At what share of O replaced by S does the lattice parameter a of ZnPt3O6 (Cmmm) come to 8.576 Å, within 0.070 Å? I answered this with PBE calculations in the unnamed code. It should be said that runs could only be carried out at 0, 16.7, 66.7 and 100 %, and no intermediate settings were considered.

The search began with a run at 16.7 %, giving 7.322 Å. This is too low, and one run does not show which way to go, so a second run was made at 66.7 %. It gives 8.394 Å. The change was in the right direction but too small, so a run was made further along at 100 %, giving 8.563 Å. This lies close enough to the target of 8.576 Å, and the search was therefore stopped after three runs.